A crystal with a formation energy of -1.4385 eV/atom, within 0.0900 eV/atom, was searched for among 10 crystals of space group P2_1/m that contain oxygen. To this end, the formation energy was computed with SIESTA, using PBEsol, for one candidate at a time. The mean nearest-neighbour distance of each candidate, as known from earlier calculations, is listed in the following table.

| candidate | mean nearest-neighbour distance (Å) |
|---|---|
| LuAlO3 | 1.98 |
| Li4H3BrO3 | 1.47 |
| LuScO3 | 2.09 |
| PbSO3 | 1.78 |
| LuYO3 | 2.22 |
| NaHO | 1.43 |
| LaLuO3 | 2.24 |
| HfSnO4 | 2.07 |
| Li4H3ClO3 | 1.46 |
| KIO3 | 2.06 |

For crystals of space group P2_1/m that contain oxygen, earlier results indicate that the formation energy is mostly lower when the mean nearest-neighbour distance is larger. This relation was applied in selecting the candidates.

The search was started with Li4H3BrO3, giving -1.6660 eV/atom. A crystal with a smaller mean nearest-neighbour distance was required, since the result was too low. For NaHO, with 1.43 Å, the calculation yielded -1.4371 eV/atom. With this value, the crystal sought was found, and no further candidates were examined.